Search among 15 crystals that contain arsenic for an effective hole mass of 0.076 mₑ, within 0.007 mₑ. Method: PBEsol in GPAW with local orbitals, one candidate per run. For each candidate, the minimum direct gap is already available from earlier calculations. Values are listed below.

| candidate | minimum direct gap (eV) |
|---|---|
| Al2InSb2As (Imm2) | 0.536 |
| Al3GaSbAs3 (Pmm2) | 0.823 |
| GaB3SbAs3 (Pmm2) | 0.346 |
| AlIn2As2P (P3m1) | 0.497 |
| AlIn2AsP2 (I-4m2) | 0.886 |
| In4AsP3 (I-42m) | 0.353 |
| Al2Ga5InAs8 (Cm) | 0.379 |
| AuAsP2O7 (C2) | 2.416 |
| Al3Ga2InAs6 (Cm) | 0.837 |
| B6Sb5As (Cm) | 1.130 |
| Al6Sb5As (Cm) | 0.933 |
| AlGa2SbAs2 (Imm2) | 0.435 |
| Al2AsP (R3m) | 2.164 |
| Al2InAs3 (Imm2) | 1.046 |
| AlGaSbAs (R3m) | 0.405 |

Among crystals that contain arsenic, a larger minimum direct gap mostly goes with a larger effective hole mass, according to earlier results. The search uses this. Al3GaSbAs3 is calculated first: 0.172 mₑ. Above target. Al2InSb2As, whose minimum direct gap is smaller at 0.536 eV, gives 0.117 mₑ. Too high. Next is AlIn2As2P, with the smaller minimum direct gap of 0.497 eV, giving 0.107 mₑ. A candidate with a smaller minimum direct gap should bring the value down. The next one is AlGa2SbAs2, whose minimum direct gap is 0.435 eV, and it gives 0.093 mₑ. A candidate with a smaller minimum direct gap should bring the value down. The next one is AlGaSbAs, whose minimum direct gap is 0.405 eV, and it gives 0.114 mₑ. The value for AlGaSbAs departs from the target, against expectation from minimum direct gap. Other factors matter. The search continues. A candidate with a smaller minimum direct gap should bring the value down. The next one is In4AsP3, whose minimum direct gap is 0.353 eV, and it gives 0.074 mₑ. This crystal satisfies the search for 0.076 mₑ. Total: six runs.